Identifying a crystal with a specified volume per atom among crystals of space group P-4m2

The question is which of 9 crystals of space group P-4m2 has a volume per atom within 0.50 Å³ of 10.42 Å³. PBEsol calculations in Quantum ESPRESSO are done for one candidate at a time.

Known values of mean atomic mass for each candidate are given in the table.

| candidate | mean atomic mass (u) |
|---|---|
| ZnHgSe2 | 106.0 |
| Zn3Ni3Au2 | 95.8 |
| Cu2NF | 40.0 |
| GaSbP2 | 63.4 |
| La3Sc3Tl2C2 | 98.4 |
| MnFe3CoPd3 | 75.1 |
| RbVCuN2 | 45.6 |
| ScAl5N6 | 22.0 |
| Hf3NbO8 | 63.0 |

Earlier results for crystals of space group P-4m2 show that those with a higher mean atomic mass mostly have a larger volume per atom. This was used to guide the choice.

MnFe3CoPd3 is calculated first. Its volume per atom is 12.92 Å³. The value exceeds the target. Next is Hf3NbO8, whose mean atomic mass is lower, at 63.0 u. The result is 10.72 Å³. This is the crystal being searched for, and the search ends after two runs.